The goal is a density of states near the Fermi level of 0.32 states/eV per atom, within 0.02 states/eV per atom, and the candidates are 14 crystals of space group R3m that contain selenium. Calculations with rev-vdW-DF2 in VASP 6.6.1 are done for one candidate at a time.

Previous calculations provide the volume per atom for all candidates, summarised here.

\begin{tabular}{lr}
\hline
candidate & volume per atom (Å³) \\
\hline
Ga3BiTe4Se2 & 26.833 \\
GaAgSeS & 20.698 \\
ReMoSe4 & 20.372 \\
HgSnTeSe & 27.594 \\
SiPbSe3 & 25.276 \\
ReSeS & 18.714 \\
V2TeSe2 & 21.127 \\
TiMnSe3 & 20.599 \\
GaHgSeS & 24.035 \\
TaSeS & 20.678 \\
GePbSeC & 19.996 \\
Ga2Te2Se & 25.435 \\
ZrPbSe3 & 27.208 \\
PdPtSe2 & 19.679 \\
\hline
\end{tabular}

Since earlier results for crystals of space group R3m that contain selenium mostly pair a larger volume per atom with a lower density of states near the Fermi level, the volume per atom of each candidate serves as a guide to its density of states near the Fermi level.

A first calculation for ReSeS gives a density of states near the Fermi level of 0.76 states/eV per atom.

Since the value is too high, the next choice is GaHgSeS, with a larger volume per atom of 24.035 Å³. The result is 0.57 states/eV per atom.

This is too high, so the next candidate has a larger volume per atom: Ga3BiTe4Se2, whose volume per atom is 26.833 Å³. It gives 0.31 states/eV per atom.

This is the crystal the search was looking for.